**Adjusting biaxial strain in its plane to reach a target electron affinity for Pb2SeS (single layer)**

This section determines the biaxial strain in its plane for which the electron affinity of Pb2SeS (single layer) is 3.04 eV within 0.01 eV. All runs use PBEsol in PySCF. All structures used here had previously been relaxed with LDA. Runs are available at 0, +0.5, +1 and +2 % and at no intermediate or further settings.

The first calculation is done at 0 % and gives 3.00 eV. The first run used a setting at one end of the available range, and the result was too low. Only settings on one side are therefore left, and +1 % was run next. It gave 3.08 eV.

A linear estimate from the last two results gives about +0.50 %. The closest setting that can be used is +0.5 %, and it gives 3.04 eV. This meets the target within the tolerance. The search stops here, with three runs made in total.

For reference, the runs described above are collected in the table below in the order in which they were made.

```
strain (%)	electron affinity (eV)
0	3.00
1	3.08
0.5	3.04
```